The target is a volume per atom of 11.21 Å³, within 0.10 Å³, and the candidates are 12 crystals of space group Pm that contain nitrogen. Calculations with PET-MAD-S 1.6+D3(BJ) in UPET are run for one of them at a time.

We already know the mean atomic mass of all candidates, as follows.

```
candidate    mean atomic mass (u)
YScAl4N6                       27
SiGe5N8                        36
Y3AlGa3InN8                    46
YAl2Ga4InN8                    41
Si3Ge3N8                       30
Y3Sc2InN6                      46
Al3InN4                        31
SiGe4SnN8                      39
AlGa3In4N8                     50
GeSn5N8                        56
ScAl3N4                        23
ScGa2InN4                      44
```

In earlier results for crystals of space group Pm that contain nitrogen, the mean atomic mass and the volume per atom mostly rise together: a higher mean atomic mass tends to come with a larger volume per atom. This informs which candidate we take.

The search begins with SiGe5N8, whose volume per atom turns out to be 11.88 Å³.

The result exceeds the target. Next comes Al3InN4, with a lower mean atomic mass of 31 u, and it gives 11.49 Å³.

Treating the last two results as lying on a straight line, we expect the target near a mean atomic mass of 27 u. We take YScAl4N6, whose mean atomic mass of 27 u is closest, and get 9.96 Å³.

If we draw a straight line through the last two results, the target falls at a mean atomic mass of roughly 30 u. The closest candidate left is Si3Ge3N8, at 30 u, which yields 11.23 Å³.

With this crystal the target of 11.21 Å³ is met, and the search ends after four runs.